### Screening crystals of four elements for a wanted maximum atomic spin moment

Among 11 crystals of four elements, we search for one with a maximum atomic spin moment of 0.969 μB within 0.100 μB, calculating each candidate separately with r2SCAN in Quantum ESPRESSO. The calculations used crystal structures that had been relaxed beforehand with PBE. Values of density of states near the Fermi level from earlier calculations are collected for all candidates in the following table.

```json
[
  {"candidate": "Ba2ZrVS6", "structure": "P-3m1", "DOS within 0.2 eV of the Fermi level (states/eV per atom)": 0.25},
  {"candidate": "MnCoNiRu", "structure": "Pmmm", "DOS within 0.2 eV of the Fermi level (states/eV per atom)": 1.07},
  {"candidate": "CoNiPtRu", "structure": "Pmmm", "DOS within 0.2 eV of the Fermi level (states/eV per atom)": 0.44},
  {"candidate": "FeCo3Ni3Pt", "structure": "P4mm", "DOS within 0.2 eV of the Fermi level (states/eV per atom)": 0.81},
  {"candidate": "TiAlCoNi", "structure": "P4mm", "DOS within 0.2 eV of the Fermi level (states/eV per atom)": 0.42},
  {"candidate": "MnFeNiPt", "structure": "Pmmm", "DOS within 0.2 eV of the Fermi level (states/eV per atom)": 0.46},
  {"candidate": "Cu6PdRuN2", "structure": "P4/mmm", "DOS within 0.2 eV of the Fermi level (states/eV per atom)": 0.39},
  {"candidate": "MnFe2CoB2", "structure": "Cm", "DOS within 0.2 eV of the Fermi level (states/eV per atom)": 0.51},
  {"candidate": "FeCoNiPd", "structure": "Pmmm", "DOS within 0.2 eV of the Fermi level (states/eV per atom)": 0.59},
  {"candidate": "CoNiPdRu", "structure": "Pmmm", "DOS within 0.2 eV of the Fermi level (states/eV per atom)": 0.44},
  {"candidate": "MnFeNiPd", "structure": "Pmmm", "DOS within 0.2 eV of the Fermi level (states/eV per atom)": 0.48}
]
```

The choice was guided by earlier results for crystals of four elements, among which those with a higher density of states near the Fermi level mostly also have a larger maximum atomic spin moment. The first calculation, for MnFeNiPt, gives 3.929 μB. Because this is too high, we move to a lower density of states near the Fermi level and calculate Ba2ZrVS6, whose density of states near the Fermi level is 0.25 states/eV per atom. This gives 0.001 μB. A straight line through the last two results puts the target at a density of states near the Fermi level of about 0.30 states/eV per atom. Of the remaining candidates, Cu6PdRuN2 comes nearest (0.39 states/eV per atom), and it gives 1.734 μB. The closest result in this search was 1.734 μB for Cu6PdRuN2. Based on the rule used and on all results so far, the wanted crystal needs a density of states near the Fermi level between 0.25 states/eV per atom and 0.39 states/eV per atom, and none of the remaining candidates has one. The search therefore ends without finding it.